Searching crystals with the antifluorite structure for a given maximum zone-centre phonon frequency without LO shift

Which of these 9 crystals with the antifluorite structure reaches a maximum zone-centre phonon frequency without LO shift of 691 cm⁻¹, within 10 cm⁻¹? Candidates are calculated singly with PET-OMAD-S in UPET.

From earlier calculations, the candidates have the following values of mean nearest-neighbour distance.

```
candidate  mean nearest-neighbour distance (Å)
In2Ag                                    2.836
Rb2Se                                    3.443
Be2C                                     1.868
Be2Si                                    2.279
Ga2Pd                                    2.555
Li2Sn                                    2.802
In2Cd                                    2.957
Li2Te                                    2.792
Mg2Cd                                    2.895
```

Earlier results for crystals with the antifluorite structure show mean nearest-neighbour distance and maximum zone-centre phonon frequency without LO shift mostly moving in opposite directions: a larger mean nearest-neighbour distance, a lower maximum zone-centre phonon frequency without LO shift. The next candidate is chosen accordingly.

Candidate 1 is Rb2Se, which gives 100 cm⁻¹. Too low, so the next pick has a smaller mean nearest-neighbour distance: Be2Si, 2.279 Å, giving 463 cm⁻¹. The result is below the target, so we move to a smaller mean nearest-neighbour distance and take Be2C, at 1.868 Å. Result: 688 cm⁻¹. This is the crystal sought, found after three runs.